## On the biaxial strain in the (100) plane required for a prescribed volume per atom of NbAl5AgW2 (Fmm2)

The aim is to identify the biaxial strain in the (100) plane for which NbAl5AgW2 (Fmm2) exhibits a volume per atom of 15.85 Å³ within 0.01 Å³. The calculations employ r2SCAN as implemented in GPAW 26.7.0. Runs could be performed exclusively at -1, -0.5, 0, +0.5 and +1 %, and no intermediate settings were considered.

We begin at +0.5 %, which gives 16.05 Å³.
The value obtained so far is too high. Since stretching a crystal usually gives it more volume, the next run used -0.5 %, which gave 15.91 Å³.
A linear estimate based on the last two runs places the target near -0.93 %. The closest available setting is -1 %, which yields 15.85 Å³.
This falls within the tolerance, and the search is accordingly concluded.

The runs described above are listed below in the order in which they were carried out.

\begin{tabular}{lr}
\hline
strain (\%) & volume per atom (Å³) \\
\hline
0.5 & 16.05 \\
-0.5 & 15.91 \\
-1 & 15.85 \\
\hline
\end{tabular}